Using PET-OMat-S+D3(BJ) in UPET 0.3.1, the defect formation energy of 10 molybdenum vacancies in crystals that contain sulfur is calculated one candidate at a time until one lies within 0.100 eV of 6.206 eV.

Values of the outward shift of the neighbours for all candidates were available from earlier calculations and are collected below.

| candidate | crystal structure | defect | mean outward shift of neighbours (Å) |
|---|---|---|---|
| Mo2SeS3 | P-3m1 | Mo vacancy (next to 6 S), cell of 35 atoms | 0.010 |
| Mo2Se3S | Imm2 | Mo vacancy (next to 4 S and 2 Se), cell of 23 atoms | -0.023 |
| WMoSeS3 | P3m1 | Mo vacancy, cell of 23 atoms | -0.042 |
| W2Mo2Se7S | P3m1 | Mo vacancy (site 2 of 2), cell of 35 atoms | -0.066 |
| W3MoS8 | P-6m2 | Mo vacancy, cell of 47 atoms | -0.032 |
| WMoSe2S2 | P3m1 | Mo vacancy (next to 3 S and 3 Se), cell of 35 atoms | -0.040 |
| Mo2TeS3 | P3m1 | Mo vacancy (next to 3 S and 3 Te), cell of 23 atoms | -0.049 |
| MoSeS | Cm | Mo vacancy (site 2 of 3), cell of 26 atoms | -0.020 |
| MoTeS | P-3m1 | Mo vacancy (next to 6 S), cell of 35 atoms | 0.079 |
| Mo4Te3S5 | P3m1 | Mo vacancy (site 1 of 4), cell of 35 atoms | -0.054 |

For molybdenum vacancies in crystals that contain sulfur, earlier results indicate that the defect formation energy is mostly higher where the outward shift of the neighbours is larger. The choice of candidates follows this.

1. We start with the Mo vacancy in W2Mo2Se7S, which gives 4.752 eV.
2. This is too low, so a crystal with a larger outward shift of the neighbours is next: the Mo vacancy in MoSeS, with an outward shift of the neighbours of -0.020 Å. It gives 6.003 eV.
3. Below the target, the search moves to a larger outward shift of the neighbours and takes the Mo vacancy in Mo2SeS3 (0.010 Å). This gives 6.343 eV.

After three runs, the search was closed without finding the sought crystal. The results indicate that a match requires outward shift of the neighbours from -0.020 Å to 0.010 Å. None of the candidates not yet computed lies within these bounds. The best result was 6.343 eV, obtained for the Mo vacancy in Mo2SeS3.